Which of 11 crystals that contain niobium has a formation energy of −0.578 eV/atom, within 0.050 eV/atom? To answer this, PET-OMAD-S calculations are run in UPET on one candidate after another.

The known values of the mean atomic mass for the candidates are collected in the following table.

\begin{tabular}{lr}
\hline
candidate & mean atomic mass (u) \\
\hline
TaNbW2 (C2/m) & 160.38 \\
TaNbC2 (P-4m2) & 74.47 \\
TiTa2NbAl8 (Imm2) & 59.88 \\
Nb5CN4 (R-3m) & 53.26 \\
NbWCN (P-6m2) & 75.69 \\
Ta2NbWGe8 (Pmmm) & 101.64 \\
Na2Nb3TeS6 (P-62m) & 53.72 \\
ZrNb3N4 (Pm-3m) & 53.25 \\
TaNb2P3 (Cc) & 76.61 \\
TaNbAg2 (P4/mmm) & 122.40 \\
Ta2NbSi2C5 (Imm2) & 57.10 \\
\hline
\end{tabular}

Earlier results for crystals that contain niobium indicate that a higher mean atomic mass mostly goes together with a higher formation energy. The choice of candidates was based on this.

The first candidate is TaNb2P3, and its formation energy comes out as −1.079 eV/atom. This is too low, so a crystal with a higher mean atomic mass is tried next: TaNbAg2, whose mean atomic mass is 122.40 u. It gives 0.276 eV/atom. A straight line through the last two results puts the target at a mean atomic mass of about 93.54 u. Of the remaining candidates, Ta2NbWGe8 comes nearest, with 101.64 u, and it gives −0.224 eV/atom. Within the three runs that were made, no crystal reached the target. The remaining window for the mean atomic mass, bounded by 76.61 u below and 101.64 u above, follows from the results and from the rule that directed the search, and none of the untried candidates lies inside it. The nearest value obtained was that of Ta2NbWGe8, −0.224 eV/atom.